# On the strain along [010] under uniaxial stress needed for a given volume per atom in La3Al2Ga2Cl (Cm)

For La3Al2Ga2Cl (Cm), the aim is a volume per atom of 23.748 Å³, within 0.020 Å³, and the strain along [010] under uniaxial stress needed for it is sought through calculations with PBEsol in VASP 6.6.1. Runs could be performed at -0.8, 0, +0.8 and +1.6 % and at no other settings.

The first run, at 0 %, gives 23.551 Å³. Here the value was too low, and stretching a crystal usually gives it more volume. The next setting chosen on that basis was +0.8 %, giving 23.653 Å³.

The last two runs, joined by a straight line, point to about +1.55 %. The closest available setting, +1.6 %, gives 23.754 Å³. That result is within the tolerance, and no further runs were needed.

The runs described above are collected in the table below, in the order in which they were carried out.

```
strain (%)	volume per atom (Å³)
0	23.551
0.8	23.653
1.6	23.754
```